Among 10 films that contain nickel, the aim is to find one whose density of states near the Fermi level is 0.52 states/eV per atom, within 0.02 states/eV per atom. Each candidate is calculated in turn with r2SCAN using the unnamed plane-wave code.

Earlier calculations provide the mean nearest-neighbour distance for all candidates, shown in the table.

| candidate | crystal structure | film | mean nearest-neighbour distance (Å) |
|---|---|---|---|
| ZnBe6Ni(11-20) | R-3m | 9.2 Å | 2.195 |
| Ni3Sn(10-10) | P6_3/mmc | 13.6 Å | 2.499 |
| Al4CoNiRu2(100) | I4/mmm | 8.3 Å | 2.472 |
| NiCuAgSn(010) | P2_1/m | 4.3 Å | 2.554 |
| Ni9Si16Sn2(311) | – | 15 Å, Sn at the surface | 2.292 |
| Al2Ni9Si16(311) | – | 15 Å, Al at the surface | 2.284 |
| NiPdGe2(010) | P2_1/m | 5.3 Å | 2.342 |
| Al5Co2NiIr2(110) | P2/m | 10.6 Å | 2.433 |
| Al6NiCuPt2(11-20) | P3m1 | 6.2 Å | 2.465 |
| Ni2PtRu3(100) | Pmma | 5.6 Å | 2.516 |

For films that contain nickel, earlier results suggest that the density of states near the Fermi level is mostly higher where the mean nearest-neighbour distance is larger. The choice of candidates follows this trend. For the first candidate, Al4CoNiRu2(100), the result is 0.65 states/eV per atom. To bring the value down, a crystal with a smaller mean nearest-neighbour distance is chosen: Al5Co2NiIr2(110), at 2.433 Å. It gives 0.52 states/eV per atom. This crystal is the one that was looked for, so the search ends after two runs.